### Which of the crystals that contain sulfur has the wanted transverse speed of sound

Among 11 crystals that contain sulfur, a crystal with a transverse speed of sound of 2.05 km/s, within 0.04 km/s, is sought. Each transverse speed of sound comes from a PET-OMat-S calculation in UPET, done one candidate after another.

From earlier calculations, the volume per atom is known for every candidate:

| candidate | volume per atom (Å³) |
|---|---|
| ZnSiS3 (R3c) | 17.311 |
| GeS (rock salt) | 20.097 |
| PbSnS2 (R-3m) | 26.002 |
| Mg4GaInAg2S8 (Amm2) | 23.328 |
| Zn3SiGe2C3S3 (P31c) | 15.126 |
| Mg5Se3S2 (I-4m2) | 25.356 |
| Ba3SeS2 (P-3m1) | 34.852 |
| Li2InBS4 (I-4) | 19.099 |
| Mg3TeSeS (Imm2) | 27.860 |
| Pb3SeS2 (P2/m) | 28.075 |
| Zn4Be2Se3S3 (Cm) | 19.748 |

In earlier results for crystals that contain sulfur, crystals with a larger volume per atom mostly show a lower transverse speed of sound, and the candidates are chosen accordingly.

1. First, Pb3SeS2 is calculated, giving 1.82 km/s.
2. Too low. Next comes PbSnS2, whose volume per atom is smaller at 26.002 Å³, and it gives 2.06 km/s.

This is within the tolerance of the target, so this crystal is the one sought.